### Which of the crystals that contain iridium has the wanted density of states near the Fermi level

Among 8 crystals that contain iridium, we look for a density of states near the Fermi level of 0.156 states/eV per atom with a tolerance of 0.010 states/eV per atom. The density of states near the Fermi level of each candidate is calculated with rSCAN in Quantum ESPRESSO, one at a time. Before these calculations, the structures had been relaxed with r2SCAN, which is a different method.

Below, the candidates are listed together with their mean atomic mass, which is known beforehand.

| candidate | structure | mean atomic mass (u) |
|---|---|---|
| NbPtIrW | Pmm2 | 166.01 |
| TaPtIrW | Pmm2 | 188.02 |
| IrSi2 | fluorite | 82.80 |
| PtIrWMo | Pmm2 | 166.77 |
| Ir2RuSi6 | P-3m1 | 72.67 |
| PtIrRuW | Pmm2 | 168.05 |
| PdIrSi2 | Pmn2_1 | 88.70 |
| CuIrWMo | Pmm2 | 133.89 |

The choice is guided by earlier results for crystals that contain iridium. In these, the crystals with a higher mean atomic mass mostly also have a higher density of states near the Fermi level.

The first candidate is PtIrWMo. Its density of states near the Fermi level comes out as 0.484 states/eV per atom. Too high. Following the rule of thumb, we pick PdIrSi2, with a lower mean atomic mass of 88.70 u. The result is 0.157 states/eV per atom. No further crystals need to be checked, because this result is within the tolerance. This crystal is the one that was looked for.